Matching a set formation energy among crystals that contain lead

Target: a formation energy of −0.86 eV/atom, within 0.09 eV/atom, among 12 crystals that contain lead. Candidates are run one by one with PBE in SIESTA.

Candidates and their mean nearest-neighbour distance, known from earlier calculations:

```
candidate    structure  mean nearest-neighbour distance (Å)
Zn3PbTeSe2S         Pm                                2.541
Ag2SnPbI6         P4/m                                3.183
Li2SnPbI6         P4/m                                3.226
BaZr2PbO6        I-42m                                2.245
PdPbO2            Imma                                2.145
In3Pb2            C2/m                                3.414
Li4ZnRh2Pb         R3m                                2.571
Na8InAg3Pb4      P-6m2                                3.128
PbS2O5          P2_1/c                                1.703
Ti2Pb3O7        I4/mmm                                2.156
HgPb3Te4           R3m                                3.047
SnPb             I-4m2                                3.183
```

Earlier results for crystals that contain lead show that those with a larger mean nearest-neighbour distance mostly have a higher formation energy. This guides the choice here.

First: Na8InAg3Pb4, with a formation energy of −0.06 eV/atom.

The result exceeds the target, so the search moves to a smaller mean nearest-neighbour distance: Zn3PbTeSe2S (2.541 Å) yields −0.49 eV/atom.

On a straight line through the last two points, the target lies near a mean nearest-neighbour distance of 2.036 Å. PdPbO2 (2.145 Å) is nearest and yields −0.80 eV/atom.

That matches the target of −0.86 eV/atom, so this is the crystal sought. The search ends after three runs.